This entry finds the biaxial strain in the (110) plane at which the minimum direct gap of GaN (rock salt) reaches 3.50 eV, within 0.02 eV. Calculations with r2SCAN+rVV10 in the unnamed code supply each value. Runs are possible at -1.5, -0.75, 0, +0.75 and +1.5 % only.

The first run, at -1.5 %, gives 3.56 eV. The first result, from a setting at the end of the range, lies above the target. The remaining settings all lie on one side, and the search picks -0.75 % from them. This run returns 3.51 eV. This meets the target of 3.50 eV within the tolerance, so no further run follows.